The question now is at which biaxial strain in the (001) plane the density of TiNbSbO6 (P-1) reaches 5.449 g/cm³, to within 0.007 g/cm³. I answer it with PET-MAD-S 1.6 calculations in UPET. I can only run the calculation at -1, -0.5, 0, +0.5 and +1 %, so I will restrict the search to these settings.

To start, I take -0.5 % and get 5.409 g/cm³.

So far the result is too low, and I know that stretching a crystal usually lowers its density. That points me to -1 %. It gives 5.446 g/cm³.

This is close enough to the target of 5.449 g/cm³, and the search ends after two runs.